## Which of the crystals that contain germanium has the wanted maximum zone-centre phonon frequency without LO shift

The search covers 11 crystals that contain germanium. The goal is a maximum zone-centre phonon frequency without LO shift of 958.4 cm⁻¹, within 20.0 cm⁻¹. Each candidate is calculated in turn with PBEsol in CP2K.

Earlier calculations provide the mean nearest-neighbour distance of every candidate. The table shows them.

| candidate | mean nearest-neighbour distance (Å) |
|---|---|
| GeSnS2 (P4/mmm) | 2.81 |
| Si3Ge4Sn (I-42m) | 2.45 |
| V4GeSn3 (Cm) | 2.56 |
| AlNi4Ge3 (Im-3m) | 2.53 |
| In2Ge (antifluorite) | 2.95 |
| GeSnTeS (R3m) | 2.84 |
| Cu2GeSe2S (Imm2) | 2.32 |
| CdGeBiN (P3m1) | 2.20 |
| HfGeO4 (Amm2) | 1.80 |
| SiGe9 (I-4m2) | 2.47 |
| CaGeS2 (R-3m) | 2.76 |

Earlier results for crystals that contain germanium show that a larger mean nearest-neighbour distance mostly goes with a lower maximum zone-centre phonon frequency without LO shift. This guides the choice among the candidates.

The search starts with Si3Ge4Sn, whose maximum zone-centre phonon frequency without LO shift is 391.7 cm⁻¹. Since this falls short of the target, the search moves to a smaller mean nearest-neighbour distance. HfGeO4 has 1.80 Å and gives 962.5 cm⁻¹. This is the crystal sought. The search took two runs.